For Mg2ZnCdO4 (P4/mmm), we seek the biaxial strain in the (110) plane at which the in-plane stress comes to -6.7 GPa within 0.6 GPa, using PBEsol calculations in GPAW 26.7.0. Calculations are available only at -2, -1, +1 and +2 %, so the answer must be chosen from these settings.

A first calculation at -1 % yields -3.1 GPa. The value so far is too high. Since more stretching needs more tensile stress, the next run uses -2 %, which gives -6.3 GPa. This agrees with the target of -6.7 GPa within the tolerance, so the search ends after two runs.